**Zn2Pb3Te4Se (C2/m) and the strain along [100] under uniaxial stress needed for a target density**

To find where the density of Zn2Pb3Te4Se (C2/m) comes to 6.848 g/cm³, within 0.004 g/cm³, we vary the strain along [100] under uniaxial stress and calculate each setting with PET-MAD-S 1.6 in UPET. We can compute the crystal only at -0.8, 0, +0.8 and +1.6 %.

The search opens at 0 % with a result of 6.879 g/cm³. The value so far is too high. Since stretching a crystal usually lowers its density, the next run moves to +0.8 %, which gives 6.851 g/cm³. The value falls inside the tolerance around the target, which ends the search after two runs.